# Screening crystals of space group F-43m for a target volume per atom

Worked exercise: from a list of 11 crystals of space group F-43m, identify one with a volume per atom of 12.60 Å³, give or take 0.20 Å³. The calculations use MACE-MPA-0 in MACE 0.3.16 and are done one by one.

Each candidate's mean atomic mass is available in advance, and the values are set out below.

| candidate | mean atomic mass (u) |
|---|---|
| NbNiWMo | 107.8 |
| ZnCuRh4O8 | 47.8 |
| ScAl6GaN8 | 24.3 |
| TiNbRh4 | 92.1 |
| NiAu2Sn | 142.8 |
| Co4WMo | 85.9 |
| Zn4TeO7 | 41.8 |
| SrYTaZnO6 | 51.9 |
| CuAuPtSn | 143.6 |
| Mn2RuSi | 59.8 |
| AlCu2Mo | 62.5 |

For crystals of space group F-43m, earlier results indicate that the volume per atom is mostly larger where the mean atomic mass is higher. We let this steer the search.

1. The search opens with AlCu2Mo, which gives 13.40 Å³.
2. Too high, so a lower mean atomic mass is wanted. We take SrYTaZnO6 (51.9 u), which yields 12.84 Å³.
3. From a linear estimate, a mean atomic mass of about 47.4 u should hit the target. Of the remaining crystals, ZnCuRh4O8 is closest at 47.8 u, and its result is 11.49 Å³.

After three runs, the position is as follows. The search rule and the values already obtained place the wanted mean atomic mass between 47.8 u and 51.9 u, yet no remaining candidate lies within those limits. The nearest we came was SrYTaZnO6, with 12.84 Å³.